Which of 11 crystals with the rock-salt structure has a lattice parameter a of 4.397 Å, within 0.090 Å? We calculate the lattice parameter a for one candidate at a time, with RPBE in VASP 6.6.1. The candidates and their known mean atomic masses are listed below.

```
candidate  mean atomic mass (u)
PbTe                        167
PbSe                        143
InTe                        121
NaH                          12
AlN                          20
LaTe                        133
TaN                          97
PbS                         120
InHg                        158
NiO                          37
FeO                          36
```

In earlier results for crystals with the rock-salt structure, the lattice parameter a is mostly larger where the mean atomic mass is higher. This is used to pick candidates. The first calculation, for PbSe, gives 6.295 Å. Since the value is too high, we pick NiO, whose mean atomic mass is lower at 37 u. The result is 4.271 Å. This is too low, so next is a crystal with a higher mean atomic mass: TaN, with 97 u. It gives 4.442 Å. This crystal fits the target within tolerance, so the search stops here.